Task: determine the biaxial strain in the (100) plane for which the volume per atom of Si3Ge (P-4m2) equals 21.230 Å³ to within 0.100 Å³, using r2SCAN calculations in VASP. We may carry out runs at -3, -1.5, 0, +1.5 and +3 % and at no intermediate or additional settings.

The first run, at 0 %, gives 20.740 Å³.

The value so far is too low. Since stretching a crystal usually gives it more volume, the next setting to try is +1.5 %, which gives 21.232 Å³.

This meets the target: at +1.5 % the value is 21.232 Å³, against 21.230 Å³, after two runs.